Here we go through 10 sheets that contain bismuth, calculating the electron affinity of one at a time with PBEsol in SIESTA, until one reaches 4.365 eV within 0.050 eV. From earlier calculations, the candidates have the following mean nearest-neighbour distances.

| candidate | mean nearest-neighbour distance (Å) |
|---|---|
| Bi4TeS5 | 2.82 |
| BiSb3S6 | 2.70 |
| GeBiSbTe2Se2 | 2.91 |
| BiSbTe3 | 3.06 |
| BiBr3 | 2.89 |
| Bi2S3 | 2.79 |
| Bi2Te2S | 2.91 |
| Bi4Te3S3 | 2.87 |
| BiI3 | 3.09 |
| BiSb3Te4Se2 | 2.99 |

Among sheets that contain bismuth, a larger mean nearest-neighbour distance has in earlier results mostly gone with a smaller electron affinity, and we use this to pick the next candidate. Our first choice is Bi4Te3S3, with a result of 5.108 eV. The result is above the target. Next is BiSb3Te4Se2, with a larger mean nearest-neighbour distance of 2.99 Å, which gives 4.376 eV. This crystal meets the target of 4.365 eV, so the search stops after two runs.